The question: at which thickness of a film with (010) faces does the minimum direct gap of ZnCd3Te4 (Cm) reach 2.11 eV, within 0.04 eV? We answer it with r2SCAN calculations in VASP. Geometry: relaxed with PBEsol before the calculations shown here. The available settings are 4.5, 6.8, 9 and 11.3 Å. No other values can be run.

The first run is at 6.8 Å. It gives 2.39 eV. That is above the target. A single run cannot tell the direction, so we also try 11.3 Å. It gives 2.10 eV. Close enough. The search stops after two runs.